At which share of Sb replaced by As does the density of Mg3Sb2 (C2/m) come to 4.111 g/cm³, within 0.030 g/cm³? Calculations with LDA in GPAW 26.7.0 are used to answer this. The available settings were limited to 0, 25, 50, 75 and 100 %.

With the setting at 0 %, the first result is 4.222 g/cm³. A value above the target came from the very first run, which used an extreme setting. Only the settings on the opposite side are left, and 25 % is tried next, giving 4.091 g/cm³. This is within the tolerance, and the search ends after two runs.